For Y (hcp), the pressure giving an electron–phonon coupling constant of 0.79, with a tolerance of 0.01, was searched for. The calculations were carried out at the PBEsol level using the unnamed plane-wave code. The accessible settings are restricted to 0, 1.5, 3 and 4.5 GPa, and no runs are possible at any other value.

A first calculation was made at 0 GPa, yielding 0.67. A value below the target was obtained in the first run, which used a setting at one end of the range. The search is therefore continued on the one remaining side, with 1.5 GPa. The result is 0.79. This lies within the tolerance, and the search is ended.